# Search among crystals of space group R3 that contain oxygen for a target lattice parameter a

This report covers a search among 9 crystals of space group R3 that contain oxygen for a lattice parameter a of 5.397 Å within 0.020 Å. Each candidate is calculated separately with PBEsol in SIESTA 5.4.2. The known mean atomic mass of each candidate is listed below.

```
candidate   mean atomic mass (u)
ScAlIn2O6                   39.8
Y3AlO6                      39.0
Sc3InO6                     34.6
Fe2RuBiO6                   51.8
TiFe3O6                     31.1
Sc2AlInO6                   32.8
ScAl3O6                     22.2
Na2Sb2S3O3                  43.4
ZrMn2SnO6                   41.6
```

Among crystals of space group R3 that contain oxygen, a higher mean atomic mass has mostly gone with a larger lattice parameter a in earlier results, and the search uses this to choose the next candidate.

Run 1: ScAl3O6, 4.934 Å.

Since the result is below target, ScAlIn2O6 is chosen for its higher mean atomic mass of 39.8 u. It gives 5.324 Å.

A straight line through the last two results puts the target at a mean atomic mass of about 43.1 u. Of the remaining candidates, Na2Sb2S3O3 (43.4 u) is nearest. It gives 5.469 Å.

Linear estimate from the last two points: mean atomic mass about 41.6 u. The closest remaining candidate is ZrMn2SnO6, at 41.6 u, which yields 5.400 Å.

This is the crystal that was looked for, and the search ends.